### Determination of the biaxial strain in the (0001) plane at which BN (P6_3/mmc) attains a prescribed band gap

This problem asks for the biaxial strain in the (0001) plane that brings the band gap of BN (P6_3/mmc) to 5.366 eV, within 0.020 eV. Each run is an mBJ calculation in VASP 6.6.1. The structures entering these calculations were taken from an earlier relaxation with rev-vdW-DF2. The settings for which runs can be made are limited to -3, -2, -1 and 0 %. Values between or beyond these cannot be calculated.

Starting at 0 %, the calculation gives 5.326 eV.

The first run, at the extreme setting, gave a value that was too low, which leaves only one direction open. The run at -1 % comes next and yields 5.417 eV. Neither -1 % nor 0 % gives a result within the tolerance, although the target of 5.366 eV lies between them and they are neighbours among the available settings. The nearer one is 0 %, with 5.326 eV. By linear interpolation, the target would be reached at about -0.4 %.